The task is to find the biaxial strain in its plane at which the band gap of YCl3 (single layer) reaches 4.839 eV, within 0.007 eV. Calculations with LDA (VWN) in FLEUR MaX-R8.1 answer it. Before these calculations, the structures had been relaxed with PBE. The search is limited to -1.5, -0.75, 0, +0.75 and +1.5 %. Runs cannot be made at any other setting.

The opening run uses 0 %. It yields 4.923 eV. The value is above the target. One run does not show which way to go. So a second run is made at +0.75 %, giving 4.954 eV. A linear estimate from the last two runs points to about -2.03 %. The closest setting that can be used is -1.5 %. The result there is 4.835 eV. The target is met. The search ends here, after three runs.